## Thickness of a film with (10-10) faces as a route to a target work function in CsC8 (P6/mmm)

For CsC8 (P6/mmm), the aim is a work function of 2.232 eV, within 0.007 eV, and the thickness of a film with (10-10) faces needed for it is sought through calculations with PBEsol in SIESTA. Runs could be performed at 4.3, 8.6, 12.9 and 17.2 Å and at no other settings.

To begin with, a run at 12.9 Å gives 2.252 eV. This is too high, and one run does not show which way to go, so a second run is made at 17.2 Å. It gives 2.234 eV. Since this is within the tolerance of the target value, the search was complete after two runs.